Using PBEsol in VASP, we calculate the net spin moment per atom of one candidate at a time, looking among 9 crystals of space group P2/m that contain antimony for one that gives 0.314 μB within 0.040 μB. From earlier calculations, we already know the volume per atom of each candidate. They are listed here.

| candidate | volume per atom (Å³) |
|---|---|
| Mn3WSb4 | 18.95 |
| FeCoSb4 | 19.47 |
| MnCoSb4 | 20.21 |
| CrMoSb4 | 22.49 |
| Cr3WSb4 | 19.68 |
| VSbTe2Se2 | 25.63 |
| CrCoSb4 | 20.36 |
| CaTiCd4Sb4 | 25.91 |
| Fe3WSb4 | 17.84 |

Earlier results for crystals of space group P2/m that contain antimony show that those with a larger volume per atom mostly have a smaller net spin moment per atom. We can use this to guide our choice.

1. The first candidate is CrMoSb4, and its net spin moment per atom comes out as 0.000 μB.
2. The result is below the target. Following the rule of thumb, we move to a smaller volume per atom and choose MnCoSb4 (20.21 Å³), which gives 0.311 μB.

We are now close enough to the target of 0.314 μB, and this crystal is the one we wanted.